The question here is which of 12 crystals that contain hafnium has a density of 6.143 g/cm³, within 0.200 g/cm³. The density is calculated with SevenNet-l3i5 in SevenNet, one candidate at a time.

We already know the mean atomic mass of every candidate, as the table below shows.

```
candidate,mean atomic mass (u)
Hf4V2C3N3 (Pm),74.5
BaHf2PbO6 (P4/mmm),79.8
ZrHfSi2Ge4O16 (C2/m),36.3
ZrHf2SnO8 (I-42m),57.9
Ba3ZrHf2O9 (P4/mmm),66.9
ZrHfVRe3 (P6_3mc),146.5
HfTiN (Pmn2_1),80.1
HfTiC2 (P3m1),62.6
HfZn2 (cubic Laves),103.1
Ba3Zr2HfO9 (P-3m1),61.1
ZrHf3Si8 (Amm2),70.9
HfNb3O8 (P-42m),48.8
```

Earlier results for crystals that contain hafnium show that those with a higher mean atomic mass mostly have a higher density. This guides the choice of the next candidate.

The first candidate is HfNb3O8, and its density comes out as 7.279 g/cm³.

This is too high, so we turn to a crystal with a lower mean atomic mass: ZrHfSi2Ge4O16, with 36.3 u. It gives 6.015 g/cm³.

The result agrees with 6.143 g/cm³ within the tolerance, so this is the crystal that was sought.